This section searches 11 crystals of space group I4/mmm that contain nitrogen for a mean nearest-neighbour distance of 2.080 Å, with a tolerance of 0.008 Å. Each candidate is calculated in turn with r2SCAN using VASP.

The mean atomic mass of each candidate is already known and is listed below.

| candidate | mean atomic mass (u) |
|---|---|
| ZrTa2N3 | 82.52 |
| Al3InN4 | 31.47 |
| ZrHf4N5 | 87.52 |
| Sr2MgN2 | 45.51 |
| LaN2 | 55.64 |
| Zr3TiN4 | 47.20 |
| ZrHfTi2N4 | 52.68 |
| Hf4CN3 | 96.00 |
| TiNb2CN2 | 45.62 |
| AlIn4N5 | 55.63 |
| Ti2Nb2C3N | 41.45 |

Earlier results for crystals of space group I4/mmm that contain nitrogen show that those with a higher mean atomic mass mostly have a larger mean nearest-neighbour distance. This guides the choice of candidates. The search starts with ZrHf4N5, whose mean nearest-neighbour distance comes out as 2.251 Å. The result lies above the target. The search therefore moves to LaN2, whose mean atomic mass is lower at 55.64 u, and obtains 1.697 Å. A straight line through the last two results places the target at a mean atomic mass of about 77.68 u. Of the remaining candidates, ZrTa2N3 comes closest with 82.52 u, and it gives 2.191 Å. Taken together with the rule that guided the search, the results so far place the mean atomic mass of the wanted crystal between 55.64 u and 82.52 u. None of the untried candidates has a mean atomic mass in that interval, so the search ends here after three runs. The closest result was that of ZrTa2N3, at 2.191 Å.